The 10 candidates are crystals of space group Pmmm, and the aim is a Fermi velocity of 6.921 ×10⁵ m/s within 0.200 ×10⁵ m/s. Calculations use LDA in GPAW, one candidate per run.

Values of volume per atom from earlier calculations are given for each candidate in the table below.

| candidate | volume per atom (Å³) |
|---|---|
| TaVSi2 | 13.8 |
| TiMoSi2 | 13.8 |
| TiCoNiIr | 11.9 |
| TaCoNiIr | 12.5 |
| TaW2Mo | 15.6 |
| TiTaRe2 | 15.0 |
| TaNbW2 | 16.1 |
| ZrWSi2 | 15.4 |
| Al3Ni | 13.5 |
| NbCoNiIr | 12.5 |

Previous results for crystals of space group Pmmm indicate that a larger volume per atom mostly comes with a higher Fermi velocity. Candidates were chosen with this in mind.

For TiTaRe2, taken first, the Fermi velocity is 6.262 ×10⁵ m/s. The result is too low, so a crystal with a larger volume per atom is taken next: ZrWSi2, with 15.4 Å³. It gives 5.490 ×10⁵ m/s. Against the rule of thumb, ZrWSi2 moved the result away from the target. Clearly the volume per atom is not the only factor, and the search goes on. Since the last value falls short of the target, a candidate with a larger volume per atom is chosen. TaNbW2 (16.1 Å³) gives 7.048 ×10⁵ m/s. With this, a crystal matching the target of 6.921 ×10⁵ m/s is identified. The search ends here.